Which of 12 crystals of space group Cm has a minimum direct gap of 0.80 eV, to within 0.08 eV? To answer this, the minimum direct gap is calculated for individual candidates in turn, using HSE06@PBE in GPAW 26.7.0. All crystal structures had been relaxed with r2SCAN before the present calculations were made.

The mean atomic mass of each candidate is already known and is listed below.

| candidate | mean atomic mass (u) |
|---|---|
| Al4SbP3 | 40.33 |
| Cd3Te2S | 104.08 |
| ZrSi2Ge4SnO16 | 33.86 |
| MgZnSe2 | 61.91 |
| Al3InSb3As | 79.50 |
| Al5InP6 | 36.30 |
| Zn2TeS | 72.60 |
| AlGa5As6 | 68.76 |
| Ga4InP5 | 54.86 |
| W3MoO12 | 52.47 |
| MgSiGeSnN4 | 37.47 |
| Ge4SnTe5 | 104.72 |

Within crystals of space group Cm, earlier results show a smaller minimum direct gap for most of those with a higher mean atomic mass. This serves as a guide in choosing among the candidates.

Starting with ZrSi2Ge4SnO16, the calculation yields a minimum direct gap of 4.00 eV. To lower the result, the next crystal has a higher mean atomic mass: Ge4SnTe5, at 104.72 u. Its calculation gives 0.78 eV. The search is therefore complete, with this crystal as the result after two runs.